Goal: among 9 crystals that contain scandium, find one whose volume per atom is 11.29 Å³ within 0.20 Å³. Method: rSCAN calculations in VASP 6.6.1, one candidate after another.

Below, the candidates are listed together with their mean atomic mass, which is known beforehand.

| candidate | structure | mean atomic mass (u) |
|---|---|---|
| ScRe2SiC | Cmcm | 91.49 |
| Sc2SnPbO6 | R-3 | 51.18 |
| ScB3N4 | P-43m | 16.68 |
| YScInN3 | P3m1 | 48.45 |
| LaScO3 | P3m1 | 46.37 |
| ScTaO4 | Cmmm | 48.32 |
| ScAlInN3 | P3m1 | 38.13 |
| Sc3AuRh2 | P-3m1 | 89.61 |
| Ba2ScTaO6 | P4/mmm | 59.66 |

The choice is guided by earlier results for crystals that contain scandium. In these, the crystals with a higher mean atomic mass mostly also have a larger volume per atom.

Starting with Ba2ScTaO6, we obtain 14.00 Å³. The value exceeds the target, so a crystal with a lower mean atomic mass comes next. For ScAlInN3, with 38.13 u, the result is 10.75 Å³. Linear estimate: a mean atomic mass of about 41.71 u. Nearest candidate left: LaScO3, with 46.37 u. Result: 13.83 Å³. No crystal was found. To see why the search stops, compare two facts. First, the results so far and the search rule require a mean atomic mass between 38.13 u and 46.37 u. Second, none of the candidates not yet tried lies in that range. The result nearest to the range was 10.75 Å³, for ScAlInN3.